**Selecting among crystals that contain gallium by maximum zone-centre phonon frequency without LO shift**

Out of 12 crystals that contain gallium, one with a maximum zone-centre phonon frequency without LO shift of 689.1 cm⁻¹ is wanted, within 20.0 cm⁻¹. The maximum zone-centre phonon frequency without LO shift of each candidate is calculated separately, with PET-OMat-S in UPET. The table below lists the bulk modulus of every candidate, taken from earlier calculations.

| candidate | structure | bulk modulus (GPa) |
|---|---|---|
| Sc2AlGaN4 | R3m | 202.89 |
| GaAlN2 | P3m1 | 179.61 |
| Al4GaAs5 | R3m | 65.36 |
| Ga3As2P | Imm2 | 63.80 |
| Al5Ga2N7 | R3m | 184.21 |
| GaIn3 | Cmmm | 41.49 |
| Ga2SiS | I-42d | 59.81 |
| Al3GaSb3As | R3m | 51.25 |
| Ga4TeSeS2 | Pm | 30.74 |
| Ga3InSb4 | P3m1 | 40.61 |
| ScGa3 | Cu3Au type | 72.34 |
| Ga2In2Te5S | Cm | 18.45 |

Since earlier results for crystals that contain gallium mostly pair a higher bulk modulus with a higher maximum zone-centre phonon frequency without LO shift, the bulk modulus of each candidate serves as a guide to its maximum zone-centre phonon frequency without LO shift. We start with Ga2In2Te5S, which gives 267.4 cm⁻¹. Since the value is too low, the next choice is GaAlN2, with a higher bulk modulus of 179.61 GPa. The result is 686.6 cm⁻¹. That value is close enough to 689.1 cm⁻¹, so this crystal is the one sought, found after two runs.